# KLaS2 (R-3m): the biaxial strain in the (0001) plane that gives a chosen maximum zone-centre phonon frequency without LO shift

At which biaxial strain in the (0001) plane does the maximum zone-centre phonon frequency without LO shift of KLaS2 (R-3m) come to 233 cm⁻¹? The tolerance is 1 cm⁻¹. Runs are done with LDA in CP2K 2026.2. Calculations can be done for 0, +1.5, +3 and +4.5 % and for no other settings.

Starting point: 0 %. Result: 246 cm⁻¹.

Run one was at an extreme setting. The value was above the target. Only one direction is left to search. +3 % was tried next. Result: 233 cm⁻¹.

This is within the tolerance. The search ends here.